Setting the minimum direct gap of SiTe2 (Ibam) by way of the biaxial strain in the (001) plane

The target for SiTe2 (Ibam) is a minimum direct gap of 0.594 eV, within 0.006 eV. The setting to find is the biaxial strain in the (001) plane, and SCAN calculations in GPAW 26.7.0 are used for it. The crystal structures were relaxed beforehand with r2SCAN+D3(BJ). The choice is limited to -1.5, -0.75, 0, +0.75 and +1.5 %. Settings in between can't be run.

The search begins at 0 %, with a result of 0.532 eV. That is too low. One run alone does not tell which way to go, so the next is at −0.75 %. It gives 0.503 eV.

The linear estimate from the last two runs is about +1.60 %. The closest available setting is +1.5 %, and it gives 0.591 eV. Close enough to the target of 0.594 eV. The search ends after three runs.